Searching among crystals of three elements for a chosen minimum direct gap

Here we search among 13 crystals of three elements for a crystal with a minimum direct gap of 0.91 eV, give or take 0.10 eV. Each candidate is calculated separately with PBEsol in GPAW 26.7.0.

For each candidate we also know the formation energy from previous calculations. These values are collected in the following table.

```
candidate         formation energy (eV/atom)
BiSbSe3 (Pnma)                        -0.307
Rb2CaH4 (I4/mmm)                      -0.353
InAgS2 (R3m)                          -0.385
Ge3Sn3N8 (R3)                          0.112
Ba2Hf7Se16 (R-3)                      -1.356
Bi3Se4Br (C2/m)                       -0.453
Ti3Si3N8 (Pm)                         -1.195
InAg3S2 (Ibam)                        -0.002
CoSbS (P2_13)                         -0.482
Ge2CO6 (C222)                         -1.273
VAlSe4 (I-4)                          -0.498
Mg2PbSe3 (P-3m1)                      -0.987
K4HgP2 (R-3m)                         -0.377
```

Earlier results for crystals of three elements show that those with a higher formation energy mostly have a smaller minimum direct gap, and we can use this to guide our choice.

To get started, we calculate Ge3Sn3N8 and obtain 0.72 eV. That falls short of the target, so we move to a lower formation energy and calculate InAg3S2 (-0.002 eV/atom). The result is 0.48 eV. For InAg3S2 the rule of thumb fails, since the value moved away from the target. We keep in mind that the formation energy is not all that counts and continue. Since the result is too low, the next candidate should have a lower formation energy. BiSbSe3, at -0.307 eV/atom, gives 0.84 eV. Since this result falls within the tolerance, we have found the crystal that matches 0.91 eV, after three runs.